We search 11 crystals that contain molybdenum for a mean nearest-neighbour distance of 2.4694 Å, allowing 0.0400 Å. One candidate at a time is calculated with rev-vdW-DF2 in VASP. Known values of the mean atomic mass for the candidates are listed here.

| candidate | mean atomic mass (u) |
|---|---|
| W2MoS6 (Cm) | 72.9 |
| TiReMo2Te8 (P-6m2) | 120.6 |
| ReW2MoTe8 (Pmm2) | 139.2 |
| Mo4Te3Se5 (Pm) | 96.8 |
| NbW2MoSe8 (Pmm2) | 99.0 |
| VWMo2Se8 (Pmm2) | 88.2 |
| CoMoSe2S2 (Cm) | 62.8 |
| Mo2Te3Se (P-3m1) | 108.9 |
| MoO3 (P2_1/c) | 36.0 |
| Ti3MoTe4Se4 (P3m1) | 88.8 |
| HfMo2O8 (C2/m) | 45.3 |

For crystals that contain molybdenum, earlier results link mean atomic mass and mean nearest-neighbour distance: where the mean atomic mass is higher, the mean nearest-neighbour distance is mostly larger. This trend guides the choice.

1. We start with CoMoSe2S2 and obtain 2.3373 Å.
2. This is too low, so the next candidate has a higher mean atomic mass: W2MoS6, at 72.9 u. It gives 2.4134 Å.
3. A straight line through the last two results puts the target at a mean atomic mass of about 80.3 u. Of the remaining candidates, VWMo2Se8 comes nearest, at 88.2 u, and gives 2.5201 Å.

Outcome of the search: no crystal found. The guiding rule, applied to the data collected, narrows the mean atomic mass of the wanted crystal to the range from 72.9 u to 88.2 u. No candidate left untried has a mean atomic mass inside it. Closest so far: VWMo2Se8, at 2.5201 Å.